**Tuning the refractive index of GaP (zinc blende) by share of Ga replaced by Al**

At which share of Ga replaced by Al does the refractive index of GaP (zinc blende) come to 3.22, within 0.02? We answer this with calculations using PBEsol in VASP 6.6.1. The setup permits runs at 0, 25, 50, 75 and 100 %. No intermediate or further settings enter the calculation.

At 100 %, the first calculation yields 2.88. The first run uses the outermost setting and returns a value that is too low, so every remaining candidate lies on one side of it. The next run uses 50 % and gives 3.07. A straight line through the two latest runs points to about 11 %. The closest available setting, 0 %, returns 3.26. With the target bracketed by 0 % and 50 %, we test 25 % in between and find 3.17. No setting meets the tolerance. The results for 0 % and 25 %, which are neighbours, bracket the target of 3.22. We report 0 %, with 3.26, as the closest, and linear interpolation places the target near 11 %.